This search finds the pressure that brings the lattice parameter a of TaAl3 (I4/mmm) to 3.822 Å, with a tolerance of 0.004 Å. All runs were done with rev-vdW-DF2 in VASP 6.6.1. For this question, the choice is limited to 0, 3, 6 and 9 GPa, since those are the only settings at which runs are possible.

The first run, at 0 GPa, gives 3.845 Å.

The current value is too high, and pressure usually shortens the lattice parameters. This points to 3 GPa as the next setting. The run gives 3.819 Å.

That result is close enough to the target, and the search ends.

Exactly 3.822 Å corresponds, by interpolation between the runs, to about 2.65 GPa.